## Adjustment of strain along [110] under uniaxial stress to set the mean nearest-neighbour distance of LaAlO3 (cubic perovskite)

Target: mean nearest-neighbour distance of LaAlO3 (cubic perovskite) equal to 2.0563 Å ± 0.0003 Å, varying the strain along [110] under uniaxial stress. Method: PET-OMAD-S, run in UPET. Runs can be performed at -2, -1, 0, +1 and +2 %, and at no other setting.

A first calculation at 0 % returns 2.0541 Å. Present result: too low. Relevant relation: stretching a crystal usually moves its atoms apart. Next setting: +2 %. Result at +2 %: 2.0561 Å. The result lies within the tolerance, so the search ends here.